Screening of films that contain barium for a given ionisation energy

This section searches 10 films that contain barium for an ionisation energy of 8.51 eV ± 0.10 eV. Calculations use PBE0@PBE in GPAW 26.7.0, one candidate at a time. Input structures: relaxed with PBE. The table lists the band gap of every candidate, taken from earlier calculations.

```
candidate	crystal structure	film	band gap (eV)
Ba4In2Te2S5(100)	P4/mbm	8.5 Å	3.7
BaSeS(010)	Cc	4.9 Å	3.5
BaGa2As2(010)	P2_1/c	15.2 Å	1.7
BaSb2O6(11-20)	P-31m	10.8 Å	4.6
BaSrS2(001)	–	12 Å, Ba at the surface	3.9
BaHgO2(11-20)	R-3m	8.4 Å	4.4
BaLaGaO4(100)	I4mm	9.9 Å	4.2
BaMg2P2(11-20)	P-3m1	6.6 Å	2.2
BaCl2(111)	fluorite	8.5 Å	7.3
BaBrCl(100)	P4/nmm	7.4 Å	6.7
```

Earlier results for films that contain barium show that those with a larger band gap mostly have a higher ionisation energy. This guides the choice of candidates.

BaHgO2(11-20) is calculated first. Result: 5.88 eV.

The value is too low. BaCl2(111), whose band gap is larger at 7.3 eV, is calculated next and gives 8.48 eV.

Search complete: this crystal meets 8.51 eV.